The question here is which of 11 crystals that contain carbon has a density of 4.8 g/cm³, within 0.3 g/cm³. I calculated the density for one candidate at a time with PBE in VASP 6.6.1.

The mean atomic mass of each candidate is already known and is listed below.

```
candidate   structure  mean atomic mass (u)
RbAuC2N2          R-3                    56
Cs3NbAl2C3      P-62m                    65
BaCoCO2        P4/mmm                    48
K2CaC2O6         R-3m                    22
ScRe5Sn2C2     I4/mmm                   124
Si3C5            P3m1                    18
VC          rock salt                    31
CdSiCS           P3m1                    46
ZrTaCN           P3m1                    75
Ti5C2N3          Immm                    31
Ta2Nb4C3N3         Pm                    68
```

The choice was guided by earlier results for crystals that contain carbon, in which a higher mean atomic mass mostly came with a higher density. A first calculation for K2CaC2O6 gave 2.5 g/cm³. With the result too low, a higher mean atomic mass was called for, and CdSiCS (46 u) came next, giving 4.8 g/cm³. This crystal is the one that was sought, and the search ended after two runs.